The aim is to find, among 10 boron vacancies, one with a defect formation energy of 1.80 eV to within 0.10 eV. I compute the defect formation energy for one candidate at a time using PET-MAD-S 1.6 in UPET. For each candidate, earlier calculations provide the outward shift of the neighbours, which I list below.

| candidate | crystal structure | defect | mean outward shift of neighbours (Å) |
|---|---|---|---|
| LaB6 | Pm-3m | B vacancy, cell of 27 atoms | 0.02 |
| W2B | I4/mcm | B vacancy, cell of 23 atoms | -0.02 |
| TiNbB2 | Amm2 | B vacancy (site 2 of 2), cell of 27 atoms | 0.11 |
| Hf4BN3 | Pm-3m | B vacancy, cell of 31 atoms | 0.03 |
| MoB2 | P6_3/mmc | B vacancy (site 1 of 3), cell of 47 atoms | 0.05 |
| ThB6 | Pm-3m | B vacancy, cell of 27 atoms | -0.04 |
| CrWB8 | C2/m | B vacancy (site 1 of 4), cell of 29 atoms | 0.09 |
| NbWB4 | P-6m2 | B vacancy (site 5 of 6), cell of 47 atoms | -0.09 |
| InBP2 | R3m | B vacancy, cell of 27 atoms | -0.33 |
| NiB | Cmcm | B vacancy, cell of 23 atoms | -0.03 |

Earlier results for boron vacancies show that those with a larger outward shift of the neighbours mostly have a higher defect formation energy. I use this trend to guide the choice of the next candidate.

1. A first calculation for the B vacancy in TiNbB2 yields 3.18 eV.
2. The value lies above the target, so I select the B vacancy in W2B, with a smaller outward shift of the neighbours of -0.02 Å. I find 1.02 eV.
3. From a linear estimate based on the last two results, I expect the target near an outward shift of the neighbours of 0.03 Å. The nearest remaining candidate is the B vacancy in Hf4BN3, at 0.03 Å, which yields 1.12 eV.
4. The value lies below the target, so I select the B vacancy in CrWB8, with a larger outward shift of the neighbours of 0.09 Å. I find 2.25 eV.
5. Drawing a straight line through the two most recent results, I place the target at an outward shift of the neighbours of about 0.07 Å. Among those left, the B vacancy in MoB2 (0.05 Å) lies nearest and gives 1.84 eV.

This crystal matches the target of 1.80 eV within the tolerance, so it is the one I was looking for. The search took five runs.